This section looks for a band gap of 1.8 eV, within 0.2 eV, among 10 crystals of space group P2_1. We compute the band gap of each candidate separately, with revTPSS in VASP. A separate relaxation with PBEsol gave the crystal structures used here. Each candidate is listed below with its known mean atomic mass.

| candidate | mean atomic mass (u) |
|---|---|
| CoIrSi2 | 76.83 |
| Na3PSe2S2 | 40.25 |
| Pt2Bi3P | 174.68 |
| WMoO6 | 46.97 |
| Na3AsSe2S2 | 45.74 |
| CoPdSi2 | 55.38 |
| SiO2 | 20.03 |
| SiGeN2O | 28.95 |
| Pt2Bi3Sb | 189.81 |
| AlInBN3 | 32.44 |

For crystals of space group P2_1, a higher mean atomic mass mostly goes with a smaller band gap. The search uses this trend to pick candidates.

We start with CoPdSi2. The calculated band gap is 0.0 eV. Since the result is too low, SiO2 comes next. Its mean atomic mass of 20.03 u is lower. The calculation gives 6.0 eV. The last two results suggest, on a straight line, a mean atomic mass of about 44.78 u. So Na3AsSe2S2 comes next, with 45.74 u. It gives 1.0 eV. By a straight line through the last two results, the target needs a mean atomic mass of about 41.63 u. We pick Na3PSe2S2, whose mean atomic mass of 40.25 u is closest. It gives 1.7 eV. This crystal meets the target of 1.8 eV. No more candidates need testing.